## Biaxial strain in the (001) plane as a means to set the band gap of GaAs (zinc blende)

This section finds the biaxial strain in the (001) plane at which GaAs (zinc blende) has a band gap of 1.338 eV, within 0.010 eV. The runs use HSE06@PBE in GPAW 26.7.0. The structures used here come from an earlier relaxation with PBEsol. The available runs are limited to -4.5, -3, -1.5 and 0 %.

The first setting is −4.5 %. It gives 1.444 eV.

Too high a result at the end of the range leaves only one direction open. The first run gave such a result. The next run therefore uses −1.5 %. It yields 1.332 eV.

This meets the target of 1.338 eV within the tolerance. The search is complete.